This search looks for the biaxial strain in the (100) plane at which the density of Ga2Tl2Te3Se (Fmm2) comes to 7.436 g/cm³, to within 0.020 g/cm³. PBEsol calculations, run in GPAW 26.7.0. We can compute at -1, 0, +1 and +2 %, and at no setting in between.

Run 1: 0 %, result 7.380 g/cm³.

As stretching a crystal usually lowers its density, a value that is too low calls for a step toward -1 %. That run gives 7.493 g/cm³.

No setting meets the target. -1 % and 0 % are neighbours, and 7.436 g/cm³ lies between their results, but neither result is within tolerance. The closest is 0 % at 7.380 g/cm³. A straight line between the two results reaches 7.436 g/cm³ at about -0.5 %.